The task is to find which of 8 crystals of space group Fdd2 comes to a minimum optical phonon frequency of 65.8 cm⁻¹, allowing 3.0 cm⁻¹. The candidates are calculated with MACE-MPA-0 in MACE 0.3.16, one at a time.

The volume per atom of each candidate is already known from earlier calculations and is listed in the table below.

```
candidate  volume per atom (Å³)
WSiGe                     14.20
VSiGe                     13.53
NaBiTe2                   34.33
TiGaSb                    18.05
ZrP2S6                    28.45
HfP2S6                    28.50
Au2Se3                    25.91
Sr3Sb4                    35.09
```

Among crystals of space group Fdd2, the minimum optical phonon frequency has mostly been found to decrease as the volume per atom becomes larger in earlier results, so this helped decide which candidate to try next. The first candidate is NaBiTe2, and its minimum optical phonon frequency comes out as 29.8 cm⁻¹. The value is too low. The next choice is therefore Au2Se3, which has a smaller volume per atom of 25.91 Å³, and its result is 41.1 cm⁻¹. The result lies below the target, so TiGaSb is tried next, as its volume per atom is smaller (18.05 Å³). It gives 66.7 cm⁻¹. Since this lies within the tolerance, this crystal is the one being searched for.